**Cd2SeS (P3m1): choice of biaxial strain in the (0001) plane for a target mean nearest-neighbour distance**

Question: which biaxial strain in the (0001) plane brings the mean nearest-neighbour distance of Cd2SeS (P3m1) to 2.5421 Å, within 0.0020 Å? Method: PBEsol in VASP. The choice of setting is limited to -4.5, -3, -1.5 and 0 %.

First run: 2.5545 Å at 0 %.

The last result was too high. The choice of the next setting follows from the fact that stretching a crystal usually moves its atoms apart. That setting is -1.5 %. It yields 2.5427 Å. This is within the tolerance of the target. The search ends.